**Biaxial strain in the (0001) plane as a control on the density of CaZn2 (P6/mmm)**

For CaZn2 (P6/mmm), the question is which biaxial strain in the (0001) plane yields a density of 4.456 g/cm³ within 0.003 g/cm³. Calculations with PBE, carried out in SIESTA, provide the answer. It should be kept in mind that the calculations were restricted to -2, -1, 0, +1 and +2 %.

Starting at 0 %, the result is 4.422 g/cm³. The current value is too low, and the physics offers a clear guide here: stretching a crystal usually lowers its density. Following this, the search turns to -2 %, where the value is 4.466 g/cm³.

With the target between the values at -2 % and 0 %, a run at the intermediate setting -1 % follows. It yields 4.458 g/cm³. That result is close enough to the target, so no further runs are needed. In total the search took three runs.